At which strain along [010] under uniaxial stress does the mean nearest-neighbour distance of Cd2TeSe (Cm) reach 2.7139 Å, within 0.0006 Å? Calculations with r2SCAN in VASP answer this. The possible settings are -3, -1.5, 0, +1.5 and +3 %. Values between them were not calculated.

The search starts at 0 %. This gives 2.7113 Å.

The last result was too low. In general, stretching a crystal usually moves its atoms apart. This led to +1.5 % as the next setting, with a result of 2.7139 Å.

The value is within the tolerance of the target, so the search stopped.